# Selecting a candidate by formation energy from crystals of space group P2/c

This memo reports a search among 8 crystals of space group P2/c for one with a formation energy of -1.69 eV/atom, to within 0.07 eV/atom. Candidates are calculated one after another with MACE-MPA-0 using MACE. Below are the candidates with their mean nearest-neighbour distance, obtained in earlier calculations.

```json
[
  {"candidate": "TiMoSi4", "mean nearest-neighbour distance (Å)": 2.528},
  {"candidate": "GeSnO4", "mean nearest-neighbour distance (Å)": 1.928},
  {"candidate": "Sc3AlN4", "mean nearest-neighbour distance (Å)": 2.166},
  {"candidate": "NbBiO4", "mean nearest-neighbour distance (Å)": 2.019},
  {"candidate": "YSc4GaN6", "mean nearest-neighbour distance (Å)": 2.222},
  {"candidate": "SiGeO4", "mean nearest-neighbour distance (Å)": 1.801},
  {"candidate": "Co8PdRu", "mean nearest-neighbour distance (Å)": 2.469},
  {"candidate": "ZrGeO4", "mean nearest-neighbour distance (Å)": 1.932}
]
```

For crystals of space group P2/c, earlier results link a larger mean nearest-neighbour distance to a higher formation energy in most cases. The choice of candidates follows that trend.

YSc4GaN6 was calculated first and gives -1.54 eV/atom. Next, Sc3AlN4, picked for its smaller mean nearest-neighbour distance of 2.166 Å because the last value was too high. It returns -1.71 eV/atom. The crystal meets the requirement, so no further candidates are checked. Total: two runs.